# Candidates from crystals of four elements for a required volume per atom

Search over 14 crystals of four elements for a volume per atom of 14.9 Å³, to within 0.7 Å³. Calculations: LDA in SIESTA, one crystal at a time. Candidates with their known mean atomic mass:

| candidate | structure | mean atomic mass (u) |
|---|---|---|
| Mg7HgTe2Se6 | Amm2 | 69 |
| Rb2TeBr5Cl | I4mm | 82 |
| Al4In4Se5S3 | Pm | 66 |
| ScGaGe2Te5 | P3m1 | 100 |
| Mg2SnPI3 | P4/mmm | 83 |
| Sn4TeSeS2 | Pm | 93 |
| Cr2WMoN4 | P3m1 | 55 |
| Sr2NbSnO6 | P4/mmm | 48 |
| CdGeBr2O2 | Pmm2 | 63 |
| Ta2Si3Sn2C3 | R3m | 72 |
| Sc2AlAg3O6 | C2/m | 45 |
| AlCd2AgSe4 | I-42m | 84 |
| Ca2TaBiO6 | P4/mmm | 57 |
| PtRu3Si3Ge | Pm | 82 |

Within crystals of four elements, earlier results suggest that a higher mean atomic mass mostly means a larger volume per atom. Candidates picked with that in mind. Began with ScGaGe2Te5 and got 26.6 Å³. Since the last result is too high, tried Ta2Si3Sn2C3 (a lower mean atomic mass, 72 u) and got 14.8 Å³. Match found: this is the crystal that was looked for. Search closed.